To find a crystal among 13 crystals of three elements with a transverse speed of sound of 3.4 km/s to within 0.1 km/s, sequential PBEsol calculations were carried out in Quantum ESPRESSO 7.5. The following table lists the candidates together with their volume per atom, taken from earlier calculations.

| candidate | structure | volume per atom (Å³) |
|---|---|---|
| Na8SeS3 | Pm-3m | 23.72 |
| Sc3TlC | Pm-3m | 18.21 |
| Ga2InN3 | P3m1 | 12.72 |
| RbAgS | P4/nmm | 24.49 |
| LaScO3 | P-6m2 | 18.29 |
| TaTlPt | half-Heusler | 20.29 |
| K4ICl3 | Pm-3m | 33.93 |
| KHgAs | P6_3/mmc | 29.32 |
| CsCaF3 | cubic perovskite | 18.11 |
| Sc2NiPd | Heusler | 16.37 |
| B3BiAs2 | P3m1 | 15.71 |
| Al4As3P | P-43m | 22.25 |
| Li4H3Cl | Pm-3m | 11.22 |

Earlier results for crystals of three elements showed that those with a larger volume per atom mostly had a lower transverse speed of sound. This trend guided the choice of candidates. We began with TaTlPt, which gave 1.9 km/s. This result was too low, so a crystal with a smaller volume per atom was taken next: Ga2InN3, with 12.72 Å³, gave 3.5 km/s. This crystal was accordingly the one sought, and no further candidates were examined after two runs.